The search for a given transverse speed of sound among crystals that contain lead

Calculations with PET-OMat-S in UPET are used to find, among 10 crystals that contain lead, a crystal with a transverse speed of sound of 1.94 km/s, within 0.05 km/s. The candidates are treated one at a time.

Previous calculations have established the mean nearest-neighbour distance of each candidate. The table below presents these values.

| candidate | structure | mean nearest-neighbour distance (Å) |
|---|---|---|
| Si3Sn4Pb | Pmm2 | 2.640 |
| Ge15Pb | P3m1 | 2.521 |
| MgGePb2N4 | Ama2 | 2.037 |
| CdCu2Pb | Heusler | 2.894 |
| Ge3Pb4C | Amm2 | 2.567 |
| ZrCu2PbS4 | Pm | 2.395 |
| CaTi2PbO6 | Pmm2 | 1.974 |
| Na4Li8HgPb3 | Pm-3m | 2.990 |
| PbBi | rock salt | 3.256 |
| TiCuPbH6 | F-43m | 1.882 |

As earlier results for crystals that contain lead show, those with a larger mean nearest-neighbour distance mostly have a lower transverse speed of sound, and this relationship informs the order in which candidates are examined. The search begins with PbBi, for which the calculation gives 1.18 km/s. The result is below the target, which points to a crystal with a smaller mean nearest-neighbour distance. For Si3Sn4Pb, with a mean nearest-neighbour distance of 2.640 Å, the value obtained is 1.98 km/s. As this value is within the tolerance of the target, the search is concluded, and this crystal is the one sought.